Pressure required for a target bulk modulus of Ta (bcc)

Target: a bulk modulus of 209.94 GPa for Ta (bcc), within 3.00 GPa, set by pressure. Runs use PBEsol in Quantum ESPRESSO. The choice of setting is restricted to 0, 4, 8, 12 and 16 GPa.

First run: 16 GPa, with 264.30 GPa.

Since the first run, at an extreme setting, came out too high, only the settings on one side remain. Setting 12 GPa follows and gives 250.44 GPa.

By a straight line through the last two results, the target lies at about 0.3 GPa. Run at the nearest setting, 0 GPa: 209.09 GPa.

The target 209.94 GPa is met within the tolerance, which ends the search after three runs.